Calculations with HSEsol in VASP 6.6.1 were made for one candidate after another, to find among 11 crystals that contain phosphorus one with a band gap of 1.99 eV within 0.20 eV. The geometries used here came from an earlier relaxation with PBEsol.

The table below gave the known mean atomic mass of each candidate.

| candidate | mean atomic mass (u) |
|---|---|
| Cd2GeSnP4 (I-4) | 67.5 |
| Al2AsP (R3m) | 40.0 |
| LiNiPO4 (Pnma) | 22.9 |
| InB3P4 (P-43m) | 33.9 |
| LiMnPO4 (Pnma) | 22.4 |
| Al2PN (Pmn2_1) | 24.7 |
| Al3AsP2 (P3m1) | 36.3 |
| In4AsP3 (I-42m) | 78.4 |
| Al4Sb3P (P-43m) | 63.0 |
| B6P (R-3m) | 13.7 |
| ZnPbAsP (P3m1) | 94.6 |

For crystals that contain phosphorus, earlier results showed that the band gap was mostly smaller where the mean atomic mass was higher. The search made use of this. The first candidate was LiNiPO4, with a band gap of 4.96 eV. The value lay above the target. Cd2GeSnP4, with a higher mean atomic mass of 67.5 u, was calculated next and gave 1.42 eV. The linear estimate from the last two results pointed to a mean atomic mass of about 60.3 u, and Al4Sb3P, whose mean atomic mass was 63.0 u, came closest of the remaining crystals. It gave 1.50 eV. The value lay below the target. Al2AsP, with a lower mean atomic mass of 40.0 u, was calculated next and gave 1.98 eV. This crystal was the one sought, and no further candidates were examined.